# Which share of Si replaced by Ge yields the wanted band gap in Si3N4 (P6_3/m)

The goal is the share of Si replaced by Ge at which Si3N4 (P6_3/m) has a band gap of 4.020 eV, to within 0.070 eV. Each run uses PBEsol in GPAW. Calculations can be done for 0, 16.7, 66.7, 83.3 and 100 % and for no other setting.

We start at 66.7 % and get 2.897 eV.
This is too low. With a single run the direction is unknown, so we test 16.7 % and get 4.007 eV.
This is within the tolerance. The search ends.